The task is to find the share of In replaced by Al at which GaIn3N4 (Pm) has a volume per atom of 14.88 Å³, to within 0.20 Å³. The calculations use PBE in VASP. Only the following settings are available for runs: 0, 33.3, 66.7 and 100 %.

A first calculation at 66.7 % yields 12.15 Å³. We are below the target and do not yet know in which direction the value rises, so a second run is made at 100 %. It yields 10.91 Å³. The last step went the wrong way, so we try 33.3 %, on the other side. This gives 13.57 Å³. Drawing a straight line through the last two results, we expect the target near 0 %. We run at 0 %, the closest setting available, and obtain 14.95 Å³. This result is close enough to the target of 14.88 Å³, and we stop here after four runs.